# Workflow record: electron affinity of LiAlO2 (P4_12_12) controlled by thickness of a film with (001) faces

The aim was to find the thickness of a film with (001) faces at which the electron affinity of LiAlO2 (P4_12_12) reached 2.579 eV, within 0.006 eV. Calculations with PBEsol in Quantum ESPRESSO were used to answer this. Only the settings 4.7, 7.8, 11 and 14.1 Å were available for the runs.

The search began at 7.8 Å, which gave 2.547 eV. The value was below the target. Since one run gave no direction, a second run followed at 4.7 Å, giving 2.582 eV. The run at 4.7 Å gave 2.582 eV, which met the target of 2.579 eV. The search took two runs.